## Matching a required minimum direct gap within a set of crystals that contain germanium

The aim is to find, among 16 crystals that contain germanium, one with a minimum direct gap of 0.515 eV to within 0.100 eV. I compute the minimum direct gap for one candidate at a time using PBE in Quantum ESPRESSO.

I start from the formation energy values of the candidates, known from earlier calculations and collected in the following table.

| candidate | structure | formation energy (eV/atom) |
|---|---|---|
| Si5GeC6 | P3m1 | -0.15 |
| Cd2SiGeO6 | R3 | -1.68 |
| Sc2TiGeO7 | Cmc2_1 | -2.71 |
| Zn3GeO4 | P3m1 | -1.20 |
| Zn4GeO5 | R3m | -1.24 |
| Hf3Ge3N8 | R3 | -0.64 |
| GeTe4C | Cc | 0.49 |
| Mg2GeSnN4 | Pc | -0.45 |
| TiGeO3 | P4mm | -2.18 |
| In2GeSnO7 | Cm | -1.55 |
| Si7Ge | R3m | 0.01 |
| GeO2 | P3_121 | -1.60 |
| TiSi2GeN4O2 | P1 | -1.37 |
| MgGeO3 | R32 | -2.05 |
| Ag2GePbSe4 | I-4 | -0.24 |
| Ge3Sn3N8 | R3 | 0.25 |

Earlier results for crystals that contain germanium show that those with a higher formation energy mostly have a smaller minimum direct gap. I use this trend to guide the choice of the next candidate.

1. I begin with Zn3GeO4 and find a minimum direct gap of 0.961 eV.
2. The value lies above the target, so I select Hf3Ge3N8, with a higher formation energy of -0.64 eV/atom. I find 1.249 eV.
3. Against expectation, Hf3Ge3N8 moves the result away from the target. The formation energy clearly does not tell the whole story. With the result above the target, I move to Si5GeC6, whose formation energy of -0.15 eV/atom is higher. The calculation gives 3.098 eV.
4. The result for Si5GeC6 moved away from the target, against the rule of thumb, so the formation energy is not all that matters. Since the value is too high, the next candidate should have a higher formation energy. I take GeTe4C (0.49 eV/atom), which yields 0.500 eV.

This crystal matches the target of 0.515 eV within the tolerance, so it is the one I was looking for. The search took four runs.